### Li2Se (antifluorite): setting the volume per atom by strain along [001] under uniaxial stress

Calculations with PBEsol, run in SIESTA, are used to find the strain along [001] under uniaxial stress at which Li2Se (antifluorite) has a volume per atom of 17.897 Å³ to within 0.020 Å³. Only the following settings can be calculated: -1.6, -0.8, 0, +0.8 and +1.6 %.

Starting at 0 % gives 17.858 Å³. +0.8 % is chosen next because the value is too low and stretching a crystal usually gives it more volume. It gives 17.948 Å³. The search ends without a match. The target of 17.897 Å³ falls between the results for neighbouring settings 0 % and +0.8 %, yet both miss the tolerance. 0 % comes closest, with 17.858 Å³, and linear interpolation puts the target near +0.35 %.